We ask at which biaxial strain in the (001) plane the density of states near the Fermi level of SrMnCoAs2 (I-4m2) reaches 0.851 states/eV per atom, within 0.006 states/eV per atom, and answer with LDA calculations in SIESTA 5.4.2. We take the crystal structures as relaxed with PBEsol and do not relax them again. Runs are available at -1.6, -0.8, 0, +0.8 and +1.6 % and at no other setting.

We start at +1.6 % and obtain 0.557 states/eV per atom. With the first run at an end setting already too low, the search continues in the one direction left open. It tries +0.8 % and obtains 0.584 states/eV per atom. The last step goes the right way but not far enough, so we continue to -0.8 %. It gives 0.836 states/eV per atom. Since the last step goes the right way but stops short, we move on to -1.6 % and get 0.852 states/eV per atom. This falls inside the tolerance, and no further run is needed.